Crystals of space group R-3m screened for a target density

A crystal with a density of 4.42 g/cm³ (tolerance 0.30 g/cm³) is sought among 9 crystals of space group R-3m. Each candidate is calculated in turn, using PW91 in VASP. Known mean atomic masses of the candidates:

```
candidate	mean atomic mass (u)
InAlN2	42.45
KYS2	48.03
LaPd2Si	94.96
MgGeN2	31.24
LaNi2Si	71.10
LaPt2Si	139.29
Sr2N	63.08
LiAlO2	16.48
CoRh	80.92
```

In earlier results for crystals of space group R-3m, the density is mostly higher where the mean atomic mass is higher. This was taken as a guide for the search among crystals of space group R-3m.

Starting with KYS2, a density of 3.05 g/cm³ is obtained. Since the result is too low, Sr2N follows, its mean atomic mass being higher at 63.08 u. It gives 3.51 g/cm³. A straight line through the last two results puts the target at a mean atomic mass of about 92.85 u. Of those left, LaPd2Si comes nearest (94.96 u) and gives 7.72 g/cm³. By the linear estimate, the mean atomic mass should be about 69.97 u. Nearest among the remaining crystals: LaNi2Si, 71.10 u, giving 6.69 g/cm³. End of search, target 4.42 g/cm³. The mean atomic mass of the wanted crystal is placed between 63.08 u and 71.10 u by the results so far and by the guiding rule. None of the remaining candidates has a mean atomic mass in this interval. Of the crystals computed, Sr2N came closest, with 3.51 g/cm³.